Using r2SCAN in the unnamed code, I searched for the pressure at which Sr2VInS6 (Pmm2) has a density of 3.83 g/cm³, within 0.03 g/cm³. My runs can be set up at 0, 2, 4 and 8 GPa and nowhere else.

I started at 0 GPa, which gives 3.57 g/cm³. So far the value is too low. Since pressure raises the density, I moved to 4 GPa, which gives 3.84 g/cm³. This is within the tolerance, so I ended the search here. An interpolation between the runs gives about 3.85 GPa for exactly 3.83 g/cm³.